For Ni3Mo (Pmmn), the biaxial strain in the (010) plane was sought at which the density equals 10.161 g/cm³, within 0.030 g/cm³. The answer was obtained from PBEsol calculations in VASP 6.6.1. Only -2.4, -1.2, 0, +1.2 and +2.4 % are available as settings for these runs.

The search was started at 0 %, where 9.886 g/cm³ was obtained.
So far the value is too low. The next setting, -2.4 %, was picked on the side indicated by the fact that stretching a crystal usually lowers its density, and it gave 10.150 g/cm³.
The target of 10.161 g/cm³ is met within the tolerance, so no further runs were needed.